Finding the pressure that gives SrTiSi2 (Pmc2_1) a target lattice parameter a

Which pressure gives SrTiSi2 (Pmc2_1) a lattice parameter a of 3.6449 Å, within 0.0020 Å? We address this with PET-OMAD-S calculations in UPET 0.3.1. Calculations are available only at 0, 2, 4 and 8 GPa.

We begin with 0 GPa, which gives 3.6650 Å. The result to date is too high. The next step follows from the fact that pressure usually shortens the lattice parameters. Setting 4 GPa gives 3.6400 Å. The values at 0 GPa and 4 GPa lie on either side of the target. A run at 2 GPa in between yields 3.6456 Å. The target, 3.6449 Å, is thus met within the tolerance. In total the search took three runs. Interpolating the runs, we estimate that 2.25 GPa would give exactly 3.6449 Å.